This search goes through 12 crystals with the hcp structure, calculating one linear thermal expansion coefficient at 300 K at a time with PET-OMAD-S in UPET 0.3.1, until one comes within 1.0 ×10⁻⁶/K of 22.9 ×10⁻⁶/K.

From earlier calculations, the candidates have the following values of Debye temperature.

| candidate | elastic Debye temperature (K) |
|---|---|
| Ru | 544 |
| Tc | 414 |
| Lu | 175 |
| Zr | 245 |
| Ba | 90 |
| Na | 163 |
| Ir | 386 |
| Ag | 255 |
| Sr | 132 |
| Pb | 88 |
| Y | 224 |
| Be | 1370 |

The choice of candidate is guided by earlier results for crystals with the hcp structure, in which a higher Debye temperature mostly came with a smaller linear thermal expansion coefficient at 300 K.

A first calculation for Ir gives 8.1 ×10⁻⁶/K. The value falls short of the target, so we go to a lower Debye temperature. For Pb (Debye temperature 88 K), the result is 34.9 ×10⁻⁶/K. Drawing a straight line through the previous two points, the target should be near a Debye temperature of 221 K. The nearest remaining candidate is Y, at 224 K, which gives 6.6 ×10⁻⁶/K. From a linear estimate, a Debye temperature of about 146 K should hit the target. Of the remaining crystals, Sr is closest at 132 K, and its result is 23.2 ×10⁻⁶/K. That is close enough to 22.9 ×10⁻⁶/K, and the search among the crystals is complete.